Finding a crystal with a chosen minimum direct gap among crystals of four elements

The question is which of 11 crystals of four elements has a minimum direct gap of 3.375 eV, to within 0.100 eV. To answer it, we calculate the minimum direct gap candidate by candidate, using r2SCAN+rVV10 in the unnamed code. Each candidate's formation energy is known from earlier calculations, as shown in this table:

```
candidate,structure,formation energy (eV/atom)
Zr2SiSnO8,Cmm2,-2.9805
K2SnPbBr6,P4/mmm,-1.4380
AgCNO,Cm,-0.2748
CsY2CuS4,Cmcm,-1.9952
Zr2TiGeO8,I-4,-3.2425
K2SnPbI6,P4/mmm,-1.1780
ScInCS,P3m1,-0.5302
WMoTeSe3,Cm,-0.5487
SrZrAl2O6,P4/mmm,-3.3037
LaSc2GaO6,R3,-3.4013
GeSnBi4Te8,C2/m,-0.2319
```

We can use a trend seen in earlier results for crystals of four elements. Those with a higher formation energy mostly have a smaller minimum direct gap, which tells us where to look.

We begin with K2SnPbBr6, and the result is 1.004 eV. That is too low, so next we try a crystal with a lower formation energy: LaSc2GaO6, whose formation energy is -3.4013 eV/atom. It gives 4.926 eV. A linear estimate based on the last two results points to a formation energy of about -2.6249 eV/atom. We pick Zr2SiSnO8, whose formation energy of -2.9805 eV/atom is nearest among the remaining crystals, and get 3.330 eV. This crystal meets the target of 3.375 eV, so no more candidates need to be checked. In total the search took three runs.